Finding a target density among crystals of the CdI2 type

In this exercise I search 11 crystals of the CdI2 type for a density of 5.867 g/cm³, within 0.200 g/cm³, calculating one candidate at a time with PBE+D3(BJ) in VASP.

I list the known mean atomic mass for each candidate here.

| candidate | mean atomic mass (u) |
|---|---|
| HfSe2 | 112 |
| VBr2 | 70 |
| IrTe2 | 149 |
| CaGe2 | 62 |
| RhTe2 | 119 |
| SnI2 | 124 |
| GeSe2 | 77 |
| BaCl2 | 69 |
| NiTe2 | 105 |
| VTe2 | 102 |
| MoS2 | 53 |

Earlier results for crystals of the CdI2 type show that those with a higher mean atomic mass mostly have a higher density. I use this to choose the next candidate.

The first candidate is HfSe2, and its density comes out as 7.692 g/cm³. This is too high, so I take a crystal with a lower mean atomic mass next: GeSe2, whose mean atomic mass is 77 u. It gives 5.743 g/cm³. This is the crystal I was after, which ends the search.